For SiC (zinc blende), the pressure is varied until the calculated density equals 3.209 g/cm³ within 0.007 g/cm³. All runs use PW91 in VASP 6.6.1. Only the following settings can be evaluated: 0, 2.5, 5, 7.5 and 10 GPa.

At 10 GPa, the initial run gives 3.311 g/cm³.

The value so far is too high. Since pressure raises the density, the next run uses 7.5 GPa, which gives 3.277 g/cm³.

The linear estimate based on the last two runs is approximately 2.5 GPa. The closest setting that can be used is 2.5 GPa, and it yields 3.207 g/cm³.

The result agrees with the target of 3.209 g/cm³ within the tolerance, so no further runs are needed.